# Finding the biaxial strain in the (10-10) plane that gives Ti3Ta3Al2C4 (P3m1) a chosen in-plane stress

At which biaxial strain in the (10-10) plane does the in-plane stress of Ti3Ta3Al2C4 (P3m1) come to 2.0 GPa? The tolerance is 0.4 GPa. To answer this, I ran PBEsol calculations in SIESTA 5.4.2. Runs are possible only at the following settings: -1, -0.5, +0.5 and +1 %.

A first run is made at +1 %. It gives 4.2 GPa.

So far the result is too high. Since more stretching needs more tensile stress, the next setting should be -0.5 %. The run with -0.5 % gives -2.2 GPa.

A linear estimate from the last two runs puts the target near +0.48 %. The closest setting I can use is +0.5 %. The result there is 2.1 GPa.

This is within the tolerance. The search is complete.

The runs described so far are listed below. The first run is at the top.

```
strain (%)  in-plane stress (GPa)
1                             4.2
-0.5                         -2.2
0.5                           2.1
```